In this example we search for a value of the pressure. At that value, the band gap of GaCuO2 (R-3m) should be 1.659 eV, give or take 0.010 eV. We use MVS in VASP 6.6.1 for every run. Before these calculations, the structures were relaxed. The method used for that step was r2SCAN. Keep in mind that only a few settings are available. They are 0, 2.5, 5, 7.5 and 10 GPa.

At 0 GPa, the first calculation yields 1.559 eV.

A result that is too low at the outermost setting leaves only one direction open. The subsequent run therefore used 5 GPa, for which the value was 1.665 eV.

That is what we wanted. The target of 1.659 eV is reached within the tolerance, and the search ends after two runs.